# Finding the right formation energy among crystals with the rock-salt structure

Among 10 crystals with the rock-salt structure, is there one whose formation energy comes to -0.92 eV/atom, within 0.05 eV/atom? The formation energy of each candidate is worked out in turn, using RPBE in SIESTA 5.4.2.

For each candidate, the volume per atom has already been calculated. Those values are as follows.

<table>
<tr><th>candidate</th><th>volume per atom (Å³)</th></tr>
<tr><td>NiSi</td><td>13.767</td></tr>
<tr><td>TiC</td><td>10.381</td></tr>
<tr><td>SnSe</td><td>29.527</td></tr>
<tr><td>HfN</td><td>11.983</td></tr>
<tr><td>HfC</td><td>12.779</td></tr>
<tr><td>ZrC</td><td>13.245</td></tr>
<tr><td>TiN</td><td>9.776</td></tr>
<tr><td>VC</td><td>9.168</td></tr>
<tr><td>VN</td><td>8.950</td></tr>
<tr><td>TiGe</td><td>18.325</td></tr>
</table>

Among crystals with the rock-salt structure, a larger volume per atom has usually gone hand in hand with a higher formation energy. That pattern steers the search.

We start with TiGe, which gives -0.41 eV/atom.

To bring the value down, the next choice has a smaller volume per atom: HfC, at 12.779 Å³, giving -1.00 eV/atom.

Joining the last two results with a straight line gives a volume per atom of about 13.531 Å³ for the target, and among the remaining crystals NiSi (13.767 Å³) lies nearest. Its result is 0.10 eV/atom.

The last result is too high. Going to a smaller volume per atom means ZrC, with 13.245 Å³, and its result is -0.95 eV/atom.

With that result, the search has found its crystal, after four runs.